Which biaxial strain in the (100) plane puts the minimum direct gap of SiO2 (C222_1) at 5.679 eV, allowing 0.002 eV either way? Runs with PBEsol in VASP provide the answer. The calculations could be run only at -4.5, -3, -1.5 and 0 %.

The search begins at 0 %, which gives 5.599 eV. The first result, from an end of the range, was too low. All remaining settings lie on one side of it. The next choice is -3 %. That run returns 5.675 eV.

Right direction, not far enough. The search continues at -4.5 %, which yields 5.679 eV. That counts as a match for 5.679 eV. The search stops after three runs.